### Mean nearest-neighbour distance among crystals of space group Pmm2 that contain nitrogen

Out of 10 crystals of space group Pmm2 that contain nitrogen, which one has a mean nearest-neighbour distance of 2.2196 Å (within 0.0300 Å)? To find out, we calculated the mean nearest-neighbour distance for the candidates one after the other, using LDA in GPAW.

We already have the mean atomic mass for all candidates. It is given in the following table.

\begin{tabular}{lr}
\hline
candidate & mean atomic mass (u) \\
\hline
YScAlInN4 & 41 \\
In4As3N & 87 \\
GaBN2 & 27 \\
TaNbN2 & 75 \\
GaB3P2N2 & 24 \\
TiTaCN & 64 \\
InB3P2N2 & 30 \\
In6As4PN & 86 \\
TaNbCN & 75 \\
AlB3P2N2 & 19 \\
\hline
\end{tabular}

For crystals of space group Pmm2 that contain nitrogen, a higher mean atomic mass usually goes along with a larger mean nearest-neighbour distance, based on earlier results. This helped us choose the next candidate.

For GaB3P2N2, our first candidate, we get a mean nearest-neighbour distance of 1.6084 Å. This is too low, so next we tried a crystal with a higher mean atomic mass: TaNbN2, whose mean atomic mass is 75 u. It gives 2.1907 Å. That is close enough, so this is the one.